Which of the crystals that contain barium has the wanted formation energy

The aim is to find, among 11 crystals that contain barium, one whose formation energy comes to -1.705 eV/atom, within 0.100 eV/atom. I ran PBEsol in GPAW 26.7.0 for one candidate at a time. From earlier calculations I already have the volume per atom of every candidate. They are listed here:

| candidate | volume per atom (Å³) |
|---|---|
| BaMg2P2 (P-3m1) | 24.613 |
| BaBeSe2 (P3m1) | 28.642 |
| BaLi2Se2 (I4/mmm) | 22.565 |
| BaSrSb2O6 (Cm) | 14.666 |
| BaSrTi2O6 (R3m) | 12.327 |
| Ba3Sn4PbO12 (Pmm2) | 13.882 |
| BaRh2As2 (I4/mmm) | 20.887 |
| BaCd2S3 (Cmmm) | 27.027 |
| BaSrPb2O6 (P4/mmm) | 15.352 |
| BaSrZr2O6 (Amm2) | 14.325 |
| BaSrCd4P4 (C2/m) | 23.977 |

The choice of candidates follows earlier results for crystals that contain barium: there, those whose volume per atom is larger mostly have a formation energy that is higher as well. The first candidate was BaSrZr2O6. Its formation energy came out as -3.363 eV/atom. That is too low, so I moved to a crystal with a larger volume per atom: BaMg2P2, at 24.613 Å³. It gave -0.951 eV/atom. A straight line through the last two results puts the target at a volume per atom of about 21.397 Å³. Of the candidates left, BaRh2As2 comes nearest with 20.887 Å³, and it gave -0.812 eV/atom. Here BaRh2As2 went the wrong way, contrary to the rule of thumb. Clearly more than the volume per atom matters, and I went on from there. To bring the value down, I turned to a crystal with a smaller volume per atom. That was BaSrPb2O6, at 15.352 Å³, which gave -1.723 eV/atom. The value is close enough to -1.705 eV/atom, so this crystal is the one I wanted, found after four runs.